### Candidates for a target formation energy among crystals that contain hafnium

Which of 11 crystals that contain hafnium has a formation energy of -2.56 eV/atom within 0.10 eV/atom? Candidates are calculated one at a time with r2SCAN in VASP 6.6.1. Candidate mean nearest-neighbour distances from earlier calculations are tabulated below.

| candidate | mean nearest-neighbour distance (Å) |
|---|---|
| SrHfAl2O6 (I-42m) | 1.9752 |
| Hf3Nb5N8 (Amm2) | 2.1823 |
| HfP2S6 (Fdd2) | 2.0772 |
| Hf2SiGeTe8 (Pmmm) | 2.7913 |
| BaNaHfBiO6 (P4_2/mmc) | 2.2319 |
| HfTiCO (R3m) | 2.1882 |
| BaSrZrHfO6 (C2/c) | 2.2083 |
| HfTiMo2Si4 (Pmm2) | 2.5696 |
| Hf5CN4 (R-3m) | 2.2564 |
| HfNi2 (cubic Laves) | 2.5636 |
| HfSiGe2O8 (Pm) | 1.8656 |

Earlier results for crystals that contain hafnium show that a larger mean nearest-neighbour distance mostly goes with a higher formation energy. This guides the choice among crystals that contain hafnium.

The search starts with HfTiCO, which gives -1.98 eV/atom. Since the value exceeds the target, HfP2S6 is chosen next for its smaller mean nearest-neighbour distance of 2.0772 Å. Result: -0.83 eV/atom. The value for HfP2S6 is further from the target than before, which the rule of thumb does not predict. Other factors besides the mean nearest-neighbour distance apply, and the search proceeds. To bring the value down, a crystal with a smaller mean nearest-neighbour distance is taken: HfSiGe2O8, at 1.8656 Å. Its result is -2.54 eV/atom. This is the crystal sought, and the search ends.